This entry determines, by PBEsol calculations in the unnamed code, the share of Na replaced by Ag at which Na3P (ReO3 type) attains a volume per atom of 29.814 Å³ within 0.600 Å³. The available settings are limited to 0, 22.2, 55.6, 77.8 and 100 %. No other settings can be run.

At 0 % the result is 40.728 Å³. The first run used a setting at one end of the available range, and its result was too high. Only the settings on one side of it are left, so I run 22.2 % next. It gives 36.189 Å³.

Drawing a straight line through the two latest results, I expect the target at roughly 53 %. The nearest setting I can use is 55.6 %. It gives 31.712 Å³. The linear estimate through the last two points is 70 %. Taking the nearest available setting, 77.8 %, I obtain 28.527 Å³. No available setting meets the target. The neighbouring settings 55.6 % and 77.8 % give results on either side of 29.814 Å³, and neither is close enough. I report 77.8 % as the closest, with 28.527 Å³, and estimate by linear interpolation that the target would be reached at about 69 %.

All runs mentioned above appear in the following table in the order of their making.

| share replaced (%) | volume per atom (Å³) |
|---|---|
| 0 | 40.728 |
| 22.2 | 36.189 |
| 55.6 | 31.712 |
| 77.8 | 28.527 |